Which of these 11 crystals that contain selenium has a minimum direct gap of 2.389 eV, give or take 0.080 eV? One candidate at a time, rVV10 calculations in VASP 6.6.1 answer that. Below is the mean atomic mass of each candidate, which is known in advance.

\begin{tabular}{lr}
\hline
candidate & mean atomic mass (u) \\
\hline
Sc4Te5Se (Cm) & 89.7 \\
ZnSiSe3 (Cm) & 66.1 \\
Ge4Te2SeS (Pm) & 82.1 \\
ScGe2SbSe5 (P3m1) & 78.5 \\
SnPbTeSe (R3m) & 133.1 \\
H4SeC7 (Pbca) & 13.9 \\
H4SeCN2 (P2\_1/c) & 15.4 \\
H16Se2C11 (P-1) & 10.6 \\
Ge2SeS (Pmc2\_1) & 64.1 \\
Ge4TeSeS2 (Pm) & 70.2 \\
InBiTe2Se (R3m) & 131.6 \\
\hline
\end{tabular}

Earlier results for crystals that contain selenium show that those with a higher mean atomic mass mostly have a smaller minimum direct gap, which helps guide the choice.

First up is InBiTe2Se, which gives 0.470 eV.

That is too low, so a crystal with a lower mean atomic mass comes next: Ge2SeS, whose mean atomic mass is 64.1 u. It gives 1.254 eV.

To bring the value up, H4SeC7 is next, as its mean atomic mass is lower (13.9 u). The result is 2.391 eV.

It falls within the tolerance, so the crystal has been found.